## Finding a crystal with a chosen mean nearest-neighbour distance among crystals of space group I4/mmm

The task is to find a crystal among 14 crystals of space group I4/mmm whose mean nearest-neighbour distance is 2.6184 Å. A deviation of 0.0200 Å is allowed. We calculate one candidate after another with rev-vdW-DF2 in CP2K 2026.2.

The table below lists the candidates with their known mean atomic mass.

| candidate | mean atomic mass (u) |
|---|---|
| ScAl8Cu4 | 39.62 |
| YSc2N3 | 36.81 |
| Sn4PbTe4Se | 127.14 |
| GaAu2 | 154.55 |
| Ir | 192.22 |
| InAu2 | 169.59 |
| LiCl | 21.20 |
| TaAl2 | 78.30 |
| Zr2HfN3 | 67.16 |
| AlAu2 | 140.31 |
| WGe2 | 109.70 |
| NbSi2 | 49.69 |
| TaAl3 | 65.47 |
| ZrCo2Si2 | 53.05 |

Earlier data on crystals of space group I4/mmm help here. In these, the mean nearest-neighbour distance is mostly larger where the mean atomic mass is higher. This tells us which candidate to try. The first calculation is for TaAl3. It gives 2.7247 Å. Too high. We move to a lower mean atomic mass and choose ScAl8Cu4 (39.62 u). The result is 2.6196 Å. The tolerance is met. We have found the crystal we were looking for.